Worked example: finding the biaxial strain in the (0001) plane at which YSc2N3 (P-3m1) reaches a chosen mean nearest-neighbour distance

Here is a search problem. For YSc2N3 (P-3m1), at which biaxial strain in the (0001) plane does the mean nearest-neighbour distance come to 2.281 Å within 0.001 Å? The runs use PBEsol in VASP 6.6.1. For this exercise, a calculation can be done at -0.5, 0, +0.5 and +1 %, but not in between or beyond these values.

Our first try is at 0 %, and it comes out at 2.287 Å.

The value so far is too high. Since stretching a crystal usually moves its atoms apart, the next setting should be -0.5 %. It gives 2.281 Å. The result falls within the tolerance, so the search is finished after two runs.